Among 9 crystals that contain arsenic, a crystal with a band gap of 0.229 eV, within 0.050 eV, was sought. Candidates were calculated one after another using PBEsol in FLEUR MaX-R8.1.

The table below gives the known mean atomic mass of each candidate.

| candidate | mean atomic mass (u) |
|---|---|
| Li3As (Fm-3m) | 23.94 |
| In2AsP (R3m) | 83.88 |
| Al2GaSbAs2 (Imm2) | 65.88 |
| TiAs (NiAs type) | 61.39 |
| BAsO4 (I-4) | 24.95 |
| B3BiAs2 (P3m1) | 65.21 |
| InAs (zinc blende) | 94.87 |
| NaSnAs (P6_3mc) | 72.21 |
| NiIrAs (P4/nmm) | 108.61 |

Candidates were picked using a trend seen in earlier results for crystals that contain arsenic, where those with a higher mean atomic mass mostly showed a smaller band gap. For the first candidate, NiIrAs, the calculated band gap was 0.000 eV. The value was too low. The search moved to a lower mean atomic mass with InAs (94.87 u), which gave 0.000 eV. Since the last result fell short of the target, In2AsP was tried next, as its mean atomic mass of 83.88 u was lower. It gave 0.000 eV. To bring the value up toward the target, NaSnAs was taken next for its lower mean atomic mass of 72.21 u. The result was 0.222 eV. Its result lay close enough to the target of 0.229 eV, so this was the crystal that was looked for.